**Finding the isotropic strain that gives BN (P6_3/mmc) a set pressure**

We want the isotropic strain at which the pressure of BN (P6_3/mmc) reaches -17.9 GPa, within 0.7 GPa. PBE+D3(BJ) calculations in the unnamed code answer this. Only a fixed set of settings is available: +0.6, +1.2, +1.8, +2.4 and +3 %.

The first run, at +1.8 %, gives -11.8 GPa. Physics points the way here: compressing the lattice raises the pressure. With the value too high, we pick +2.4 %. The result is -15.1 GPa. We draw a straight line through the last two results. It hits the target near +2.91 %. We run at +3 %, the closest setting, and get -18.3 GPa. The result is within the tolerance, so no further run is needed.

The table lists every run above in the order it was made.

| strain (%) | pressure (GPa) |
|---|---|
| 1.8 | -11.8 |
| 2.4 | -15.1 |
| 3 | -18.3 |